The biaxial strain in the (001) plane needed for a set density of Al2WMo (C2/m)

Runs with r2SCAN in GPAW are to find the biaxial strain in the (001) plane at which the density of Al2WMo (C2/m) is 8.988 g/cm³, within 0.030 g/cm³. The settings are limited to -2, -1, 0, +1 and +2 %.

At +2 % the result is 8.875 g/cm³.

Stretching a crystal usually lowers its density. With the value too low, this points to 0 %, which gives 9.120 g/cm³.

A straight line through the last two results points to about +1.1 %. +1 % is the nearest setting and gives 8.995 g/cm³.

That meets the target of 8.988 g/cm³ within tolerance after three runs. Search complete.

Each run made so far appears below, in the order it was made.

| strain (%) | density (g/cm³) |
|---|---|
| 2 | 8.875 |
| 0 | 9.120 |
| 1 | 8.995 |